For ZrTi3O8 (Pm), which strain along [100] under uniaxial stress brings the volume per atom to 17.560 Å³, give or take 0.020 Å³? We find out by running PBEsol in Quantum ESPRESSO. Keep in mind that the runs are limited to -2, -1, 0, +1 and +2 %.

Our first calculation is at −1 %, and it gives 17.392 Å³. So far the result is too low. We know that stretching a crystal usually gives it more volume. That points us to +1 %, and this run gives 17.564 Å³.

That meets the target, so we stop after two runs. Between the runs, interpolation suggests 17.560 Å³ is reached precisely at about +0.95 %.